The aim is to find the biaxial strain in the (0001) plane that brings the volume per atom of VAl (WC type) to 13.49 Å³ with a tolerance of 0.02 Å³. Calculations are carried out at the LDA level in CP2K 2026.2. No settings other than -0.75, 0, +0.75 and +1.5 % were included in the calculations.

A first run is performed at 0 % and gives 13.65 Å³.

The present value is too high. Because stretching a crystal usually gives it more volume, the appropriate next setting is −0.75 %, and this yields 13.49 Å³. With 13.49 Å³ at −0.75 %, the target is met after two runs.